The question here is which of 16 crystals of space group Imm2 has a formation energy of -3.645 eV/atom, within 0.100 eV/atom. The formation energy is calculated with SevenNet-0+D3(BJ) in SevenNet 0.13.0, one candidate at a time.

For each candidate the mean nearest-neighbour distance is already known from earlier calculations. These values are collected below.

| candidate | mean nearest-neighbour distance (Å) |
|---|---|
| Zr2SiGeO8 | 1.8703 |
| SrCaZr2O6 | 2.1636 |
| ZnCd2Se3 | 2.5224 |
| WMo3Se2S6 | 2.4257 |
| ZnCd2S3 | 2.4046 |
| Al2Ga2InP5 | 2.3787 |
| LaSc3O6 | 2.0906 |
| Mg2HgSeS2 | 2.4851 |
| Ga5Sb4As | 2.5765 |
| Al5Sb4As | 2.5772 |
| BaSrCuO3 | 2.1656 |
| Ti2SO | 2.1745 |
| SiGeSn2O8 | 1.8715 |
| SrHf2PbO6 | 2.1737 |
| SiGe2SnO8 | 1.8564 |
| Ti2SiGeO8 | 1.8437 |

Since earlier results for crystals of space group Imm2 show that a larger mean nearest-neighbour distance mostly goes with a higher formation energy, this trend serves as a guide in the search.

For SrCaZr2O6, the first candidate, the result is -3.347 eV/atom.

Being above the target, this points to a smaller mean nearest-neighbour distance, so we try LaSc3O6 at 2.0906 Å. It yields -3.579 eV/atom.

It matches the target of -3.645 eV/atom, and the search stops with this crystal.